# Selecting one of the crystals with the half-Heusler structure by its mean nearest-neighbour distance

I looked for a crystal among 17 crystals with the half-Heusler structure with a mean nearest-neighbour distance of 2.793 Å, within 0.020 Å, calculating the mean nearest-neighbour distance for one candidate at a time with MACE-MPA-0 in MACE 0.3.16. The mean atomic mass of each candidate is already known and is listed in the following table.

<table>
<tr><th>candidate</th><th>mean atomic mass (u)</th></tr>
<tr><td>RuWSi</td><td>104.3</td></tr>
<tr><td>ScPtSb</td><td>120.6</td></tr>
<tr><td>TiPtSn</td><td>120.6</td></tr>
<tr><td>YRuBi</td><td>133.0</td></tr>
<tr><td>AlCoGe</td><td>52.8</td></tr>
<tr><td>ScRhTe</td><td>91.8</td></tr>
<tr><td>TiFeSn</td><td>74.1</td></tr>
<tr><td>CdAgSb</td><td>114.0</td></tr>
<tr><td>PdMoSi</td><td>76.8</td></tr>
<tr><td>MnAuSb</td><td>124.6</td></tr>
<tr><td>YPtGe</td><td>118.9</td></tr>
<tr><td>ZnAlPd</td><td>66.3</td></tr>
<tr><td>MnPtSb</td><td>123.9</td></tr>
<tr><td>TiMoSi</td><td>57.3</td></tr>
<tr><td>PtMoSi</td><td>106.4</td></tr>
<tr><td>NiPtSi</td><td>94.0</td></tr>
<tr><td>NaAlGe</td><td>40.9</td></tr>
</table>

I picked the next candidate using a trend seen in earlier results for crystals with the half-Heusler structure, where those with a higher mean atomic mass mostly also have a larger mean nearest-neighbour distance.

Starting with ZnAlPd, I obtain 2.576 Å.

The value is below the target. Moving to a higher mean atomic mass, I calculated RuWSi, whose mean atomic mass is 104.3 u, and found 2.534 Å.

Against the rule of thumb, RuWSi moved the result away from the target. The mean atomic mass evidently does not determine the outcome alone, and the search continued. To raise the result, I turned to YRuBi, which has a higher mean atomic mass of 133.0 u. Its result is 2.889 Å.

The last two results, joined by a straight line, point to a mean atomic mass of about 125.2 u. Among those left, MnAuSb is closest, at 124.6 u. It yields 2.800 Å.

The search therefore ends here, with this crystal as the one sought.